Selecting from films with (11-20) faces by ionisation energy

Using r2SCAN in VASP, we calculate the ionisation energy of 14 films with (11-20) faces one at a time until one comes to 6.14 eV, within 0.10 eV.

From earlier calculations, the candidates have these values of band gap:

| candidate | crystal structure | film | band gap (eV) |
|---|---|---|---|
| MgHgTeSe(11-20) | R3m | 4.4 Å | 2.44 |
| CdTe(11-20) | wurtzite | 9.2 Å | 2.07 |
| Ga4SbAsP2(11-20) | R3m | 8.1 Å | 1.23 |
| Ga4BSb2As3(11-20) | R3m | 6.0 Å | 0.24 |
| LiTaO2(11-20) | P6_3/mmc | 7.2 Å | 0.26 |
| Sc3AlN4(11-20) | R-3m | 7.7 Å | 0.57 |
| Ge(11-20) | P6_3/mmc | 10.0 Å, H-capped | 1.33 |
| CdHgSeS(11-20) | P3m1 | 8.5 Å | 1.54 |
| MgCdS2(11-20) | P3m1 | 10.2 Å | 2.87 |
| Al2GaAs3(11-20) | P3m1 | 10.1 Å | 1.12 |
| AlGa2In2Sb5(11-20) | R3m | 4.5 Å | 1.37 |
| In2SbAs(11-20) | R3m | 8.9 Å | 1.00 |
| Ga2In3As3P2(11-20) | R3m | 4.1 Å | 1.97 |
| LuGaO3(11-20) | R3c | 10.8 Å | 3.35 |

Earlier results for films with (11-20) faces show that those with a larger band gap mostly have a higher ionisation energy. This guides the choice of the next candidate. We start with Sc3AlN4(11-20), whose ionisation energy comes out as 3.44 eV. The value is below the target, so we turn to a crystal with a larger band gap. For MgCdS2(11-20), at 2.87 eV, the result is 6.47 eV. From a straight line through the last two results, the target should lie at a band gap of about 2.62 eV. Among the remaining crystals, MgHgTeSe(11-20) is closest with 2.44 eV. Its result is 5.87 eV. There is no match, then. According to both the search rule and the results in hand, the crystal we want ought to have a band gap somewhere between 2.44 eV and 2.87 eV. None of the untried candidates lies between those values. Of everything computed, MgHgTeSe(11-20) came closest, at 5.87 eV.